Tuning the mean nearest-neighbour distance of Ta3Ga2 (P4/mbm) by biaxial strain in the (110) plane

We searched for the biaxial strain in the (110) plane that brought the mean nearest-neighbour distance of Ta3Ga2 (P4/mbm) to 2.566 Å, to within 0.002 Å, using PET-OMat-S calculations in UPET. Only a fixed set of settings was available for the simulations: -2, -1, 0, +1 and +2 %.

The first run, at 0 %, gave 2.579 Å.

The value so far was too high. Since stretching a crystal usually moves its atoms apart, the next run used −2 %, which gave 2.556 Å.

Fitting a straight line to the last two runs gave an estimate of about −1.1 %. The closest available setting was −1 %, and it yielded 2.567 Å.

With that, the target of 2.566 Å was met, and the search stopped.

All of these runs are collected in the following table, in the order they were carried out.

| strain (%) | mean nearest-neighbour distance (Å) |
|---|---|
| 0 | 2.579 |
| −2 | 2.556 |
| −1 | 2.567 |